For Li2Te (antifluorite), the pressure giving a bulk modulus of 38.50 GPa, to within 0.80 GPa, was sought through a series of calculations with PBEsol in Quantum ESPRESSO. Calculations could be carried out only at 0, 1.5, 3 and 4.5 GPa.

Starting at 0 GPa, the calculation returned 27.24 GPa. The first run, at an extreme setting, had fallen short of the target. With only one direction open, 1.5 GPa came next. Its result was 32.97 GPa.

A linear estimate from the last two runs gave about 2.9 GPa, and the calculation was therefore made at 3 GPa, the nearest setting, yielding 38.55 GPa. With this value inside the tolerance, the search was complete after three runs.